Searching among crystals of four elements for a prescribed degree of spin polarisation near the Fermi level

There are 15 crystals of four elements to choose from, and the aim is a degree of spin polarisation near the Fermi level of 69.2 %, within 4.0 %. Each candidate's degree of spin polarisation near the Fermi level is computed separately at the r2SCAN level in the unnamed plane-wave code. From earlier work, the mean nearest-neighbour distance is available for each of the candidates, and is collected in the following table.

| candidate | mean nearest-neighbour distance (Å) |
|---|---|
| Sr2NbFeO6 (P4/mmm) | 2.11 |
| SrVNiAs2 (I-4m2) | 2.59 |
| ZrNbV2N4 (P4/mmm) | 2.15 |
| SrMnPF (P4/nmm) | 2.45 |
| NiCu2SnS4 (I-4) | 2.28 |
| Ni2Ru2SiGe (P4mm) | 2.36 |
| Ba2RuSnO6 (Fm-3m) | 2.19 |
| HfCoNiSi2 (I-4m2) | 2.37 |
| K2HfRuO6 (Fm-3m) | 2.11 |
| Ba2VMnO6 (Pmm2) | 2.04 |
| MnZnNiRh (Pmmm) | 2.55 |
| Gd4BiSbC4 (P4/mmm) | 2.61 |
| ZrTiMo2N4 (P3m1) | 2.15 |
| MnCoAuGe (F-43m) | 2.69 |
| Ba2HfRuO6 (P4/mmm) | 2.20 |

Earlier results for crystals of four elements show that those with a larger mean nearest-neighbour distance mostly have a lower degree of spin polarisation near the Fermi level, and this guides the choice of candidate.

The first candidate is MnZnNiRh, whose degree of spin polarisation near the Fermi level comes out at 11.2 %. Being too low, the result points towards a smaller mean nearest-neighbour distance. The choice falls on Ba2RuSnO6 (2.19 Å), which gives 93.5 %. Joining the last two results by a straight line suggests a mean nearest-neighbour distance near 2.30 Å. Among those left, NiCu2SnS4 (2.28 Å) is the nearest and gives 68.3 %. This crystal therefore meets the requirement, and the search is complete.